The goal is a formation energy of −0.3792 eV/atom, within 0.0700 eV/atom. The candidates are 9 crystals of space group C2/m. We calculate them one after the other with PBE, using the unnamed code.

Earlier calculations give the mean nearest-neighbour distance of each candidate. The table lists them.

\begin{tabular}{lr}
\hline
candidate & mean nearest-neighbour distance (Å) \\
\hline
SiPb2N2Cl2 & 2.206 \\
K2AuF4 & 2.350 \\
Ba4NbSbS8 & 2.678 \\
Sc2AlN3 & 2.151 \\
GaInAs2 & 2.742 \\
NbMnGe4 & 2.670 \\
CaLaAg4Ge4 & 2.715 \\
IrRu2 & 2.650 \\
Sr2HfRuO6 & 2.122 \\
\hline
\end{tabular}

For crystals of space group C2/m, earlier results show that a larger mean nearest-neighbour distance mostly goes with a higher formation energy. We use this to pick the next candidate. Candidate 1 is Sr2HfRuO6. We get a formation energy of −2.5528 eV/atom. This is too low. So we pick a crystal with a larger mean nearest-neighbour distance: CaLaAg4Ge4, with 2.715 Å. It gives −0.3951 eV/atom. So this crystal is the one we wanted. We stop.